# Searching crystals that contain gallium for a target effective electron mass

The question is which of 10 crystals that contain gallium has an effective electron mass of 0.10 mₑ. A tolerance of 0.01 mₑ is allowed. Each candidate is calculated one at a time with PBEsol+D3 in SIESTA 5.4.2. Before these calculations, the structures had been relaxed with r2SCAN.

Each candidate's band gap was calculated before. The values are listed here.

| candidate | structure | band gap (eV) |
|---|---|---|
| Ga8GeSnO16 | P-1 | 2.03 |
| AlGaAg2Te4 | I-4 | 0.75 |
| Ga2GeS | I-42d | 0.79 |
| Al2Ga3InN6 | R3 | 2.05 |
| Ga2In2GeO8 | C2/m | 1.42 |
| AlGa2In3P6 | Pm | 1.15 |
| Ga2AsP | Pmn2_1 | 1.08 |
| AlGa3As3P | Cm | 1.04 |
| AlGaAg2Se4 | I-4 | 0.88 |
| AlGaAg2S4 | I-4 | 1.64 |

The choice rests on earlier results for crystals that contain gallium. There, a larger band gap mostly comes with a larger effective electron mass.

First candidate: Al2Ga3InN6, with an effective electron mass of 0.20 mₑ. The result lies above the target. So we move to a smaller band gap. Ga2In2GeO8, with 1.42 eV, gives 0.23 mₑ. Ga2In2GeO8 breaks the rule of thumb. Its result moved away from the target. The band gap does not settle the matter alone. We keep searching. With the result too high, we chose AlGaAg2Te4, whose band gap of 0.75 eV was smaller. Its calculation gave 0.08 mₑ. Draw a straight line through the last two points. It meets the target near a band gap of 0.84 eV. AlGaAg2Se4 is closest, at 0.88 eV, and yields 0.10 mₑ. This crystal meets the target of 0.10 mₑ. The search stops here.